# Worked example: tuning the volume per atom of GaIn4CuS8 (F-43m) through the biaxial strain in the (111) plane

Problem: at which biaxial strain in the (111) plane does the volume per atom of GaIn4CuS8 (F-43m) reach 22.466 Å³, within 0.060 Å³? We answer this with PBE calculations in GPAW 26.7.0. Calculations are available only at the following settings: -2, -1, 0, +1 and +2 %.

Starting at 0 %, the calculation yields 21.870 Å³. Physics tells us that stretching a crystal usually gives it more volume. With the current value too low, the search moves to +2 %, which gives 22.435 Å³. The search ends at +2 % with 22.435 Å³, after two runs.